**The strain along [010] under uniaxial stress at which ZnSiN2 (Pna2_1) reaches a target mean nearest-neighbour distance**

The aim is to find the strain along [010] under uniaxial stress that brings the mean nearest-neighbour distance of ZnSiN2 (Pna2_1) to 1.8263 Å within 0.0004 Å. We calculate this with CHGNet 0.3.0 in the chgnet package. We compute this quantity only at -3, -2, -1 and 0 %.

The first run, at 0 %, gives 1.8301 Å. With the current value too high, we turn to -1 %, because stretching a crystal usually moves its atoms apart. This run yields 1.8265 Å. The result meets the tolerance, and no further runs are needed.